Target: density of SrZn2Sb2 (P-3m1) equal to 5.416 g/cm³ within 0.020 g/cm³, varying biaxial strain in the (0001) plane. Method r2SCAN, code VASP. The setting can only take the values 0, +1.5, +3 and +4.5 %.

Starting at 0 % gives 5.626 g/cm³.

The value so far is too high. Since stretching a crystal usually lowers its density, the next setting to try is +3 %, which gives 5.418 g/cm³.

That is within the tolerance of the target, so the search stops here after two runs.